**Finding the pressure that sets the lattice parameter a of GeO2 (rutile)**

This search finds the pressure for which the lattice parameter a of GeO2 (rutile) equals 4.37 Å within 0.01 Å. Calculations: PBE+D3, SIESTA. Calculations exist for 0, 5, 10 and 15 GPa and for no other settings.

First run: 10 GPa, giving 4.41 Å.

The value so far is too high. Since pressure usually shortens the lattice parameters, the next setting is 15 GPa. It gives 4.37 Å. This lies within the tolerance of the target. The search took two runs.